Among 15 films that contain antimony, one with a surface energy of 0.84 J/m², within 0.05 J/m², is sought. Calculations use r2SCAN in VASP 6.6.1, for one candidate at a time. Earlier calculations provide the mean nearest-neighbour distance for each candidate, as listed in the table.

| candidate | crystal structure | film | mean nearest-neighbour distance (Å) |
|---|---|---|---|
| NiCuSb2(10-10) | P-3m1 | 10.5 Å | 2.5287 |
| GeSnSb2Te5(010) | Cm | 12.4 Å | 2.8123 |
| MgGeSb2(11-20) | P3m1 | 6.6 Å | 2.6516 |
| B5SbAs4(11-20) | R3m | 6.9 Å | 2.0492 |
| KSbS2(001) | C2/c | 14.6 Å | 2.6141 |
| Al2InSb3(010) | Imm2 | 20.2 Å | 2.6922 |
| PbSbAsO6(11-20) | P312 | 7.8 Å | 1.8889 |
| SbO2(001) | C2/c | 9.1 Å | 1.9995 |
| PtSbAs(001) | P2_13 | 12.4 Å | 2.5247 |
| KNi2Sb2P2(100) | Immm | 9.4 Å | 2.4441 |
| Al2InSb2As(010) | Cm | 6.6 Å | 2.5564 |
| Ga3In2Sb5(100) | Imm2 | 4.4 Å | 2.6537 |
| NaSbO3(100) | Pnma | 5.5 Å | 1.9950 |
| GaSb(110) | zinc blende | 8.8 Å | 2.6432 |
| NaSbO2(001) | C2/c | 8.7 Å | 2.0418 |

Earlier results for films that contain antimony show that those with a larger mean nearest-neighbour distance mostly have a lower surface energy. This guides the choice of candidate.

The search begins with Ga3In2Sb5(100), which gives a surface energy of 0.42 J/m². The result is too low. We turn to a smaller mean nearest-neighbour distance and choose KNi2Sb2P2(100) (2.4441 Å). It yields 0.85 J/m². This meets the target of 0.84 J/m², so the search ends here.